Screening crystals of space group Pm that contain nitrogen for a specified band gap

The aim is to identify, among 8 crystals of space group Pm that contain nitrogen, a crystal whose band gap is 1.54 eV to within 0.10 eV. Candidates are calculated one after another with LAK using VASP. Prior to these calculations, all structures had been relaxed using PBE. The mean atomic mass, known for all candidates, is given in the table below.

```
candidate    mean atomic mass (u)
Ga4SbAs2N                      71
Si5GeP4N4                      28
Ga3AlN4                        37
Si2GeN4                        26
Y4AlGa3N8                      44
Al4SbAs2N                      49
HfSiGe3SnN8                    47
In4SbAs2N                      93
```

In earlier results for crystals of space group Pm that contain nitrogen, the band gap was mostly smaller when the mean atomic mass was higher. This tendency is used to select among the candidates.

1. The first calculation, for Si2GeN4, yields 4.43 eV.
2. To bring the result down, a crystal with a higher mean atomic mass is chosen, namely Al4SbAs2N at 49 u, and it yields 0.00 eV.
3. On a straight line through the last two points, the target corresponds to a mean atomic mass of approximately 41 u. The nearest remaining crystal, Y4AlGa3N8 (44 u), gives 1.55 eV.

This value lies within the tolerance, which identifies the crystal sought. The search stops after three runs.